For Si3Ge3N8 (C2), which share of Si replaced by Sn brings the mean nearest-neighbour distance to 1.784 Å? We accept a result within 0.006 Å. Calculations are done with PBEsol, using the unnamed plane-wave code. Only 0, 33.3, 66.7 and 100 % can be used as settings.

At 66.7 %, the first run gives 1.839 Å. The result lies above the target. To see which way to move, we run at 0 %. The value there is 1.763 Å. The linear estimate from the last two runs is about 18 %. We take 33.3 %, the closest available setting. The result is 1.782 Å. That is close enough to 1.784 Å. We stop here.